Screening crystals of space group P3m1 by mean nearest-neighbour distance

This search asks which of 10 crystals of space group P3m1 has a mean nearest-neighbour distance of 2.1336 Å to within 0.0100 Å. Candidates are calculated one by one with PET-OMat-S, using UPET.

For guidance, the table below gives the known mean atomic mass of each candidate.

| candidate | mean atomic mass (u) |
|---|---|
| V2GeSn | 73 |
| In3NiAg | 102 |
| Rh3Mo7 | 98 |
| Zn2Hg2SeS3 | 88 |
| Mg2ZnCdTe4 | 92 |
| Co2AgIr | 104 |
| AlGa3As2P2 | 56 |
| Al4In2As5P | 62 |
| Al4Ga4Sb5As3 | 76 |
| Y2ScAlIn4N8 | 51 |

In earlier results for crystals of space group P3m1, a higher mean atomic mass usually came with a larger mean nearest-neighbour distance. The search makes use of this. First we calculate V2GeSn and obtain 2.5790 Å. The result is above the target. Next is Y2ScAlIn4N8, with a lower mean atomic mass of 51 u, which gives 2.1311 Å. So this is the crystal that matches the target of 2.1336 Å, and the search ends.